## Tuning the volume per atom of Ir2Si (P6_3/mmc) by varying the pressure

This search looked for the pressure that gave Ir2Si (P6_3/mmc) a volume per atom of 13.609 Å³, within 0.030 Å³. The volume per atom was calculated with MACE-MPA-0, using MACE. Calculations could be done only for the settings 0, 5, 10 and 20 GPa, and no values between or beyond these were available.

At 20 GPa, the first calculation gave 13.142 Å³. At this point the value was too low. From physics, pressure lowers the volume per atom. Following this, 10 GPa was run next and gave 13.434 Å³.

A linear estimate from the last two runs put the target at about 4.0 GPa. The closest setting available was 5 GPa, and the run there gave 13.605 Å³. This result was close enough to the target of 13.609 Å³, and the search was stopped after three runs.